## Searching among oxygen-doped crystals that contain nitrogen for a chosen change in volume per atom

The aim is to find which of 12 oxygen-doped crystals that contain nitrogen has a change in volume per atom of 0.44 %, within 0.06 %. The change in volume per atom is calculated for one candidate at a time, with PBE in the unnamed plane-wave code. Earlier calculations give the distance to the site's neighbours of every candidate. These values are collected in the table below.

```json
[
  {"candidate": "Ga5InN6", "crystal structure": "P3m1", "defect": "O-doped, cell of 36 atoms", "mean distance to neighbours (Å)": 2.08},
  {"candidate": "TiPN3", "crystal structure": "Amm2", "defect": "O-doped, cell of 30 atoms", "mean distance to neighbours (Å)": 1.59},
  {"candidate": "WN", "crystal structure": "wurtzite", "defect": "O-doped, cell of 36 atoms", "mean distance to neighbours (Å)": 2.12},
  {"candidate": "Al5GaN6", "crystal structure": "Cm", "defect": "O-doped, cell of 36 atoms", "mean distance to neighbours (Å)": 2.00},
  {"candidate": "Zr2Hf3N5", "crystal structure": "R-3m", "defect": "O-doped, cell of 30 atoms", "mean distance to neighbours (Å)": 2.37},
  {"candidate": "WMoN2", "crystal structure": "P3m1", "defect": "O-doped, cell of 32 atoms", "mean distance to neighbours (Å)": 2.25},
  {"candidate": "Sn3N4", "crystal structure": "P31c", "defect": "O-doped, cell of 28 atoms", "mean distance to neighbours (Å)": 2.13},
  {"candidate": "ZnSiN2", "crystal structure": "P3m1", "defect": "O-doped, cell of 36 atoms", "mean distance to neighbours (Å)": 2.04},
  {"candidate": "Hf5C3N2", "crystal structure": "R-3m", "defect": "O-doped, cell of 30 atoms", "mean distance to neighbours (Å)": 2.39},
  {"candidate": "YSc4InN6", "crystal structure": "C2", "defect": "O-doped, cell of 36 atoms", "mean distance to neighbours (Å)": 2.36},
  {"candidate": "Hf3Ti2N5", "crystal structure": "C2/m", "defect": "O-doped, cell of 30 atoms", "mean distance to neighbours (Å)": 2.31},
  {"candidate": "Nb2CN", "crystal structure": "Imm2", "defect": "O-doped, cell of 32 atoms", "mean distance to neighbours (Å)": 2.28}
]
```

The choice of candidates rests on earlier results for oxygen-doped crystals that contain nitrogen. In these, the change in volume per atom is mostly smaller where the distance to the site's neighbours is larger.

The first calculation is for O-doped Nb2CN. It yields a change in volume per atom of 0.08 %. Since the result is too low, O-doped Sn3N4 is chosen next for its smaller distance to the site's neighbours of 2.13 Å. It yields 1.35 %. A straight line through the last two points indicates a distance to the site's neighbours of about 2.24 Å, and O-doped WMoN2, whose distance to the site's neighbours of 2.25 Å is the nearest among the rest, returns 0.43 %. The result meets the target of 0.44 % within the tolerance. This crystal is the one sought, and the search ends after three runs.